The target is an elastic constant C11 of 92 GPa, with a tolerance of 10 GPa. There are 8 crystals of two elements to choose from. Each elastic constant C11 comes from a PBEsol calculation in GPAW 26.7.0.

The table below lists the mean nearest-neighbour distance of each candidate. These values come from earlier calculations.

| candidate | mean nearest-neighbour distance (Å) |
|---|---|
| TaZn3 (Cu3Au type) | 2.735 |
| NbP (I4_1md) | 2.518 |
| AgRu3 (P4/mmm) | 2.642 |
| OsSi (P2_13) | 2.381 |
| TiAu (CsCl type) | 2.796 |
| CaSn3 (Cu3Au type) | 3.313 |
| TiS (I4_1md) | 2.449 |
| Al3Ir (Cu3Au type) | 2.721 |

Earlier results for crystals of two elements show a trend. Those with a larger mean nearest-neighbour distance mostly have a lower elastic constant C11. This trend guides the choice of candidates.

Candidate one is TaZn3. Its calculated elastic constant C11 is 228 GPa. This is too high. So a crystal with a larger mean nearest-neighbour distance is next: TiAu, with 2.796 Å. It gives 153 GPa. The value exceeds the target. The search moves to a larger mean nearest-neighbour distance. CaSn3 has 3.313 Å and gives 75 GPa. The search stops with no crystal found. To fit, a crystal would need a mean nearest-neighbour distance of at least 2.796 Å and at most 3.313 Å. This follows from the results of three runs and from the rule used to pick candidates. No remaining candidate has such a mean nearest-neighbour distance. The nearest value came from CaSn3, which has 75 GPa.